## Crystals of space group Amm2 with a chosen mean nearest-neighbour distance

Here we look for a crystal among 16 crystals of space group Amm2 with a mean nearest-neighbour distance of 2.71 Å, within 0.03 Å, calculating the mean nearest-neighbour distance with MACE-MPA-0 in MACE candidate by candidate.

Below is the mean atomic mass of each candidate, known beforehand.

```
candidate   mean atomic mass (u)
La2PdPtSi4                 86.46
RuW                       142.45
ZnCdSi4O10                 28.13
TiTaN2                     64.21
MgMn5Ir2                   85.43
NaScZr2O6                  34.64
Ga4AsPN2                   51.60
KYHf2Te6                  125.06
Sr2ScNbO6                  40.91
MgZrHfO5                   46.75
Si5Ge3                     44.79
Sr2HfTiO6                  49.76
KYHf2Se6                   95.88
TaW2N3                     98.44
Zn3Ni10Si3                 54.21
TiGeO3                     33.70
```

Earlier results for crystals of space group Amm2 show that those with a higher mean atomic mass mostly have a larger mean nearest-neighbour distance, which helps guide the choice.

A first calculation for TaW2N3 yields a mean nearest-neighbour distance of 2.18 Å. That is too low, so the next candidate has a higher mean atomic mass: RuW, with 142.45 u. It gives 2.69 Å. The result falls within the tolerance, so this crystal is the answer and no more candidates need checking.